# Ni3Ag3Sn2 (Pm): mean nearest-neighbour distance as controlled by strain along [100] under uniaxial stress

The question addressed here is what strain along [100] under uniaxial stress gives Ni3Ag3Sn2 (Pm) a mean nearest-neighbour distance of 2.5956 Å, to within 0.0006 Å. Each step is a calculation with PBEsol, carried out in VASP 6.6.1. The available settings are limited to -1.6, -0.8, 0, +0.8 and +1.6 %.

Starting at 0 %, the value obtained is 2.5880 Å. The value is below the target. With only one point the direction is unclear, so −1.6 % is tried next, giving 2.5958 Å. This meets the target within the tolerance, and the search finished after two runs.